## Screening crystals of two elements for a target volume per atom

The task in this entry is to find, among 11 crystals of two elements, one whose volume per atom is 24.50 Å³ within 0.40 Å³. Each candidate is calculated separately with PBE in the unnamed plane-wave code.

I list the candidates with their mean atomic mass, which is known in advance.

| candidate | structure | mean atomic mass (u) |
|---|---|---|
| PdBr3 | Cu3Au type | 87 |
| AgSi2 | Cmmm | 55 |
| Si2Sn | Imma | 58 |
| Ag3Sb2 | P6/mmm | 113 |
| SiB5 | P6/mmm | 14 |
| Cs2Rb | cubic Laves | 117 |
| B3As4 | P6_3/m | 47 |
| CsNi2 | I4/mmm | 83 |
| Nb2W | P6_3/mmc | 123 |
| AlAs4 | F-43m | 65 |
| Cd3Te | Cu3Au type | 116 |

Among crystals of two elements, a higher mean atomic mass has mostly gone with a larger volume per atom in earlier results. I let this guide which candidate to try.

1. B3As4 comes first and gives 17.00 Å³.
2. That is too low, so I turn to a crystal with a higher mean atomic mass: Si2Sn, whose mean atomic mass is 58 u. It gives 24.82 Å³.

So this is the crystal the search was meant to find.